## Tuning the band gap of ZnSe (wurtzite) by pressure

Which pressure gives ZnSe (wurtzite) a band gap of 1.360 eV, within 0.010 eV? This is determined with LDA in FLEUR. All calculations used structures relaxed earlier with PBEsol. Calculations can be run at 0, 1, 2, 3 and 4 GPa only.

At 1 GPa the result is 1.194 eV.

The result lies below the target, and a single run gives no direction. The run at 0 GPa gives 1.135 eV.

Taking the last two runs as a straight line, the target falls at about 3.8 GPa. The closest setting available, 4 GPa, yields 1.359 eV.

This meets the target within the tolerance. The search ends after three runs.